Target: a c-axis product of resistivity and mean free path of 5.007 ×10⁻¹⁶ Ω m² for Sc (hcp), within 0.020 ×10⁻¹⁶ Ω m², set by pressure. Runs use PBE in VASP 6.6.1. Settings other than 0, 1.5, 3 and 4.5 GPa are not available.

Starting at 0 GPa gives 5.245 ×10⁻¹⁶ Ω m².

Since the first run, at an extreme setting, came out too high, only the settings on one side remain. Setting 3 GPa follows and gives 5.016 ×10⁻¹⁶ Ω m². The result is within the tolerance, so the search stops here, after two runs.